### Identifying a crystal with a given density of states near the Fermi level among films with (11-20) faces

The task is to find, among 12 films with (11-20) faces, a crystal whose density of states near the Fermi level is 0.63 states/eV per atom, within 0.03 states/eV per atom. Each candidate is calculated in turn with PBEsol as implemented in Quantum ESPRESSO 7.5. The mean nearest-neighbour distance of each candidate is known from earlier calculations and is listed in the following table.

```json
[
  {"candidate": "PdS(11-20)", "crystal structure": "NiAs type", "film": "5.4 Å", "mean nearest-neighbour distance (Å)": 2.40},
  {"candidate": "CoAg(11-20)", "crystal structure": "WC type", "film": "6.7 Å", "mean nearest-neighbour distance (Å)": 2.44},
  {"candidate": "ZrWN2(11-20)", "crystal structure": "P-6m2", "film": "7.3 Å", "mean nearest-neighbour distance (Å)": 2.08},
  {"candidate": "MoN(11-20)", "crystal structure": "WC type", "film": "8.5 Å", "mean nearest-neighbour distance (Å)": 2.10},
  {"candidate": "PtTeSe(11-20)", "crystal structure": "P3m1", "film": "5.9 Å", "mean nearest-neighbour distance (Å)": 2.51},
  {"candidate": "RuMo(11-20)", "crystal structure": "WC type", "film": "9.6 Å", "mean nearest-neighbour distance (Å)": 2.58},
  {"candidate": "CdCuSe2(11-20)", "crystal structure": "R3m", "film": "4.0 Å", "mean nearest-neighbour distance (Å)": 2.35},
  {"candidate": "Ti4C3N(11-20)", "crystal structure": "R-3m", "film": "6.0 Å", "mean nearest-neighbour distance (Å)": 2.00},
  {"candidate": "Ti(11-20)", "crystal structure": "P6/mmm", "film": "4.5 Å", "mean nearest-neighbour distance (Å)": 2.63},
  {"candidate": "Al5NiCuPt2(11-20)", "crystal structure": "P3m1", "film": "6.1 Å", "mean nearest-neighbour distance (Å)": 2.42},
  {"candidate": "IrRu(11-20)", "crystal structure": "R-3m", "film": "4.0 Å", "mean nearest-neighbour distance (Å)": 2.51},
  {"candidate": "NbN(11-20)", "crystal structure": "–", "film": "9 Å, Nb at the surface", "mean nearest-neighbour distance (Å)": 2.14}
]
```

Earlier results for films with (11-20) faces show that those with a larger mean nearest-neighbour distance mostly have a higher density of states near the Fermi level. This tendency guides the choice among the candidates.

We start with CdCuSe2(11-20), which gives 0.81 states/eV per atom. This is too high, so a crystal with a smaller mean nearest-neighbour distance comes next: MoN(11-20), whose mean nearest-neighbour distance is 2.10 Å. It gives 0.63 states/eV per atom. The result for MoN(11-20), 0.63 states/eV per atom, is within the tolerance, which completes the search after two runs.